At which biaxial strain in the (010) plane does HfTi3O8 (Cmmm) have a minimum direct gap of 2.09 eV, to within 0.01 eV? We address this with PBEsol calculations in VASP 6.6.1. Only the settings -1.5, -0.75, 0, +0.75 and +1.5 % were available for the runs.

At 0 %, the calculation yields 2.07 eV.

The value falls short of the target. A second run at +0.75 % is needed to find the direction. It yields 2.05 eV.

The last two runs suggest, on a straight line, a setting of about -0.75 %. The closest available choice is -0.75 %, which gives 2.09 eV.

The result falls within the tolerance. In total, the search took three runs.